The task is to find the pressure at which the lattice parameter c of Ge2SeS (R-3m) reaches 18.6880 Å, within 0.0080 Å. This is answered by calculations with PBEsol in VASP. Runs are possible at 0, 0.5, 1 and 2 GPa, and at no intermediate or other setting.

The first run, at 0 GPa, gives 18.8591 Å.

The result so far is too high, and since pressure usually shortens the lattice parameters, the setting 1 GPa is the appropriate next step. It gives 18.7692 Å.

The straight line through the two most recent results meets the target at roughly 1.90 GPa. At 2 GPa, the nearest setting available, the result is 18.6931 Å.

This is within the tolerance, and the search ends here.